Question: at which biaxial strain in the (0001) plane does the transverse speed of sound of SrGaSiH (P3m1) reach 3.194 km/s, within 0.004 km/s? Answered by calculations with PBEsol in Quantum ESPRESSO 7.5. The admissible settings are -2, -1, 0, +1 and +2 %, and no others.

First run, at 0 %: 3.250 km/s. The result exceeds the target. To find the direction, a second run is made at +2 %, giving 3.194 km/s. The result lies within the tolerance around the target 3.194 km/s. The search stops after two runs.